We search 11 crystals of four elements for one with an electronic permittivity of 2.18 (to within 0.30), calculating candidates one by one with PBE in VASP.

The table below lists the minimum direct gap for every candidate, taken from earlier calculations.

```
candidate    structure  minimum direct gap (eV)
BaTi2PbO6         I4mm                    2.115
AlGaInP3          Imm2                    1.358
Rb2KScH6         Fm-3m                    2.945
Hf2TiSiO8        I-4m2                    3.669
LaTaSi2O8        I-4m2                    3.098
Na4MgTe2Cl2     I4/mmm                    1.382
CuSbSO             R3m                    1.402
Y2AlGaO6           R-3                    4.695
KNbSO2            P4mm                    1.723
RbKCa2F6         Fm-3m                    6.270
ZrSiN2O             Cc                    3.342
```

In earlier results for crystals of four elements, candidates with a larger minimum direct gap were mostly those with a lower electronic permittivity. This informs which one we try next.

Our first calculation, for ZrSiN2O, yields 4.36.

The value is above the target. The next candidate should have a larger minimum direct gap. Y2AlGaO6 has 4.695 eV, and it gives 4.39.

The result for Y2AlGaO6 breaks the rule of thumb, a reminder that the minimum direct gap is not the only factor. The search continues. To bring the value down, the search moves to a larger minimum direct gap and takes RbKCa2F6 (6.270 eV), which gives 2.07.

That matches the target of 2.18, so this is the crystal sought.